## Crystals that contain aluminium: looking for a chosen band gap

Among 13 crystals that contain aluminium, we want one whose band gap comes to 7.3 eV, within 0.2 eV. Calculations run one candidate at a time with PBE0 in VASP 6.6.1. The crystal structures used here had been relaxed beforehand with PBEsol.

Below is the mean atomic mass for all candidates, known before the search starts.

| candidate | structure | mean atomic mass (u) |
|---|---|---|
| AlInAg2Se4 | Aem2 | 84 |
| KAlF4 | P4/mbm | 24 |
| AlGa3In2As6 | C222 | 76 |
| Al3GaAs2P2 | R3m | 45 |
| Al3GaO6 | R3 | 25 |
| Al2SbAs | P3m1 | 63 |
| AlGa3Sb3As | R3m | 85 |
| YScAl2O6 | P-3m1 | 28 |
| Al3AsP2 | Cc | 36 |
| SrAl2PbO6 | R32 | 44 |
| YScAl2N4 | C2/m | 30 |
| Al2O3 | P-3m1 | 20 |
| AlAgO2 | P6_3/mmc | 42 |

Among crystals that contain aluminium, a higher mean atomic mass has mostly gone with a smaller band gap in earlier results. We use that to guide the choice. The first candidate is AlAgO2, and its band gap comes out as 3.7 eV. Too low a value calls for a lower mean atomic mass. The candidate Al2O3, with 20 u, is calculated next and gives 7.2 eV. That matches the target of 7.3 eV, and the search ends after two runs.